For Mg2Hg2Te3Se (Pmm2), we look for the share of Hg replaced by Zn that brings the band gap to 1.28 eV, to within 0.05 eV, using PBEsol+D3(BJ) calculations in SIESTA. The structures used here had been relaxed beforehand with a different method, PBE. Runs can be done only at 0, 25, 50, 75 and 100 %, and at no other settings.

The first run, at 25 %, gives 0.78 eV. Since the result is below the target and one run cannot show the way, the next run is at 50 %. It comes out at 1.00 eV.

Using a straight line through the two latest runs, the estimate is about 82 %. The nearest setting available is 75 %. Result: 1.18 eV. By a linear estimate from the last two points, the target sits at about 89 %. The run at 100 %, the closest available, gives 1.45 eV. The search ends without a match. The target of 1.28 eV falls between the results for the neighbouring settings 75 % and 100 %, and both miss the tolerance. 75 % comes closest with 1.18 eV. Interpolating linearly puts the target at roughly 84 %.

Here are all the runs from above, in the order they were carried out.

| share replaced (%) | band gap (eV) |
|---|---|
| 25 | 0.78 |
| 50 | 1.00 |
| 75 | 1.18 |
| 100 | 1.45 |